Which pressure gives In5As2P3 (R3m) a lattice parameter a of 4.20 Å, within 0.01 Å? Runs with PET-MAD-S 1.6 in UPET settle the question. Calculations are available only at the following settings: 0, 1.5, 3 and 6 GPa.

The search begins at 6 GPa, with a result of 4.11 Å. It is known that pressure usually shortens the lattice parameters. As the value is too low, the search moves to 1.5 GPa and obtains 4.20 Å. The result meets the target of 4.20 Å within the tolerance, so no further run is needed. The search took two runs.